**Finding the strain along [001] under uniaxial stress that gives Ta2Nb4AsP5 (Imm2) a target volume per atom**

The question here is at which strain along [001] under uniaxial stress the volume per atom of Ta2Nb4AsP5 (Imm2) reaches 15.932 Å³, within 0.010 Å³. We answer it with PBEsol calculations in VASP 6.6.1. Only the following settings are available for runs: 0, +1, +2 and +3 %.

At 0 %, the first calculation comes out at 15.786 Å³.

We know that stretching a crystal usually gives it more volume. With the current value too low, the workflow steps to +1 % and obtains 15.858 Å³.

From the last two runs, a linear estimate lands at about +2.0 %. The closest setting we have is +2 %. There the value is 15.928 Å³.

That is close enough to 15.932 Å³, and the search ends after three runs.